A target Debye temperature among crystals of space group Pmn2_1

One at a time, 10 crystals of space group Pmn2_1 are calculated with PET-OMat-S in UPET until one shows a Debye temperature of 647 K, within 10 K.

Earlier calculations provide the mean nearest-neighbour distance for every candidate, as collected in the following table.

```
candidate,mean nearest-neighbour distance (Å)
TiCoGe2,2.480
Fe4Co2SiGe,2.427
PdRuSi2,2.427
GaAlN2,1.914
TiNbO4,1.991
Cu2PdSn,2.708
Sc2SiPb,2.777
NiIrGe,2.460
NiRu5,2.616
HfGeO4,1.963
```

Since earlier results for crystals of space group Pmn2_1 show a larger mean nearest-neighbour distance mostly going with a lower Debye temperature, the candidates are chosen accordingly.

To begin with, GaAlN2 is calculated and yields 744 K. With the result above the target, TiNbO4 is chosen for its larger mean nearest-neighbour distance of 1.991 Å. It gives 646 K. The crystal thus meets the target within the tolerance, and the search ended.